Selection of a crystal by electron affinity from single layers

Which of 9 single layers has an electron affinity of 4.661 eV, within 0.060 eV, is determined with LDA in GPAW, the electron affinity being calculated for one candidate at a time. Prior to these calculations, the structures had been relaxed with rVV10.

Values of the band gap, obtained in earlier calculations, are given for each candidate in the following table.

```json
[
  {"candidate": "InBiI2Br4", "band gap (eV)": 2.0},
  {"candidate": "HfIn2Se3", "band gap (eV)": 0.4},
  {"candidate": "Al2Ge2Se5", "band gap (eV)": 0.2},
  {"candidate": "FeCl3", "band gap (eV)": 0.2},
  {"candidate": "Ge3SnI8", "band gap (eV)": 1.9},
  {"candidate": "SnSb2Te4", "band gap (eV)": 0.6},
  {"candidate": "TiGaCl6", "band gap (eV)": 0.2},
  {"candidate": "Bi4Se3S3", "band gap (eV)": 1.0},
  {"candidate": "GeS", "band gap (eV)": 1.6}
]
```

Among single layers, a smaller electron affinity is mostly seen where the band gap is larger, according to earlier results. This guides the selection.

As the first candidate, FeCl3 is calculated, and its electron affinity comes out as 6.891 eV.

This is too high, so a crystal with a larger band gap is taken next: Ge3SnI8, with 1.9 eV. It gives 3.855 eV.

Linear estimation from the last two results gives a band gap of about 1.4 eV. The nearest remaining candidate, GeS (1.6 eV), is calculated and gives 3.629 eV.

With GeS, the search moves away from the target despite the rule of thumb, indicating that the band gap is not all that counts. Further candidates are considered. As the value is too low, Bi4Se3S3 is calculated next, its band gap being smaller at 1.0 eV. The result is 4.670 eV.

The crystal sought is thus found after four runs.